We look for the pressure that gives TaNb2VN4 (Pmm2) a lattice parameter b of 5.679 Å, within 0.002 Å. Each run is an LAK calculation in VASP 6.6.1. Only the settings 0, 3, 6 and 9 GPa can be used for the runs.

The first run is at 0 GPa. It gives 5.708 Å. With 3 GPa we get 5.694 Å. We chose this setting because the last value was too high and pressure usually shortens the lattice parameters.

A straight line through the last two runs reaches the target at about 6.2 GPa. The nearest available setting is 6 GPa. It gives 5.679 Å. This is close enough to 5.679 Å. We stop after three runs.